## Determination of the pressure that yields a prescribed density in Ti2SnPbO6 (P4/mmm)

Calculations with PET-OMat-S in UPET 0.3.1 are used to find the pressure for which Ti2SnPbO6 (P4/mmm) attains a density of 7.04 g/cm³, to within 0.01 g/cm³. The settings considered here are restricted to 0, 1.5, 3, 4.5 and 6 GPa.

Starting at 0 GPa, the calculation gives 6.92 g/cm³.

It is known that pressure raises the density. With the current value too low, the calculation was therefore repeated at 3 GPa, which yielded 7.04 g/cm³.

The result is therefore sufficiently close to the target of 7.04 g/cm³, and no further runs were needed.